# Screening crystals that contain carbon by minimum direct gap

There are 9 crystals that contain carbon to choose from, and the aim is a minimum direct gap of 2.394 eV, within 0.090 eV. Each candidate's minimum direct gap is computed separately at the LDA level in FLEUR. All structures had been relaxed beforehand at the PBE level.

For each candidate, the mean atomic mass is available beforehand, as shown below.

```
candidate    structure  mean atomic mass (u)
Al2CS              R3m                    25
GeC        zinc blende                    42
SiC               P3m1                    20
TiSiC2          P6_3mc                    25
Al4C3             R-3m                    21
TiSiC2            P3m1                    25
SiC             P6_3mc                    20
Ca4SeCI2          C2/m                    63
Ca4TeCI2          C2/m                    69
```

Among crystals that contain carbon, a higher mean atomic mass has generally gone together with a smaller minimum direct gap in earlier results. The search makes use of this. For SiC (P6_3mc), the first crystal calculated, the minimum direct gap is 3.284 eV. The next candidate, GeC, has a higher mean atomic mass, namely 42 u, since the last result was too high. Its value is 3.181 eV. Being too high, the result points towards a higher mean atomic mass. The choice falls on Ca4SeCI2 (63 u), which gives 0.925 eV. The search therefore closes here. For the wanted crystal, the evidence gathered thus far and the guiding rule indicate a mean atomic mass somewhere between 42 u and 63 u, and no remaining candidate has one in that interval. The nearest value obtained was 3.181 eV, for GeC.